Volume per atom of Sc2ZrHf5N2 (Amm2) as a function of biaxial strain in the (100) plane

The question is what biaxial strain in the (100) plane brings the volume per atom of Sc2ZrHf5N2 (Amm2) to 18.173 Å³, give or take 0.020 Å³. It is settled by PET-OMat-S calculations in UPET 0.3.1. The choice is restricted to -2.25, -1.5, -0.75 and 0 %.

A first run is made at 0 %. It gives 18.639 Å³. −0.75 % is tried next because the value so far is too high and stretching a crystal usually gives it more volume. The result is 18.481 Å³. Drawing a straight line through the last two results puts the target near −2.21 %. At −2.25 %, the nearest available, the value is 18.163 Å³. That meets the target of 18.173 Å³ within the tolerance, so no further runs are needed.